### MgCdSn2O6 (R3): finding the biaxial strain in the (0001) plane that gives the wanted minimum direct gap

Here we look for a biaxial strain in the (0001) plane that brings the minimum direct gap of MgCdSn2O6 (R3) to 1.433 eV. The tolerance is 0.020 eV. The runs use PBE+D3 in CP2K 2026.2. We did not relax the structures with the same method. That step was done with PBE. The calculations can be done at 0, +1, +2 and +3 %. No other settings are available.

The first try is at 0 %, and it gives 1.641 eV. Since the first setting was at the end of the list and gave a value that is too high, the remaining settings all lie on one side. We take +1 %. The result is 1.543 eV. A straight line through the last two points meets the target at roughly +2.1 %. So we try +2 % next. The result is 1.431 eV. Good, that is within the tolerance. No more runs are needed.